For Cr2MoSi6 (C222), we look for the biaxial strain in the (001) plane that gives a volume per atom of 11.666 Å³ within 0.020 Å³. The volume per atom is calculated with PET-OMAD-S+D3(BJ), using UPET. Only the following settings can be used in a run: -2.4, -1.6, -0.8 and 0 %.

Run 1 is at 0 % and gives 11.807 Å³. The next run uses −1.6 % and gives 11.544 Å³. This choice follows from two facts: the value so far is too high, and stretching a crystal usually gives it more volume. A linear estimate from the last two runs puts the target near −0.86 %. We use the closest available setting, −0.8 %. It gives 11.675 Å³. The result meets the target of 11.666 Å³ within the tolerance. The search stops here.